For SiC3 (P-4m2), the biaxial strain in the (001) plane is sought at which the volume per atom equals 8.276 Å³ within 0.030 Å³. All runs use LDA in SIESTA 5.4.2. Calculations are available only at the following settings: 0, +1.5, +3 and +4.5 %.

The first run, at 0 %, gives 7.904 Å³. It is known that stretching a crystal usually gives it more volume. With the current value too low, the next run uses +1.5 % and yields 8.092 Å³. On a straight line through the previous two results the target falls at about +3.0 %. Running at +3 %, the nearest setting, gives 8.278 Å³. The search is complete after three runs, since the result lies within the tolerance.

All runs are collected in the following table, in the order carried out.

| strain (%) | volume per atom (Å³) |
|---|---|
| 0 | 7.904 |
| 1.5 | 8.092 |
| 3 | 8.278 |